The question for Si (diamond) is which thickness of a hydrogen-capped film with (110) faces gives an ionisation energy of 4.888 eV within 0.010 eV. Runs with SCAN in GPAW 26.7.0 settle it. Structures used here come from earlier relaxations with PBE. Only the settings 5.8, 9.7, 13.6 and 17.4 Å can be computed, and the search is restricted to them.

The first run, at 9.7 Å, gives 4.936 eV.

The first value is too high, and one point gives no direction. The run at 13.6 Å returns 4.885 eV. This meets the target: at 13.6 Å the value is 4.885 eV, after two runs.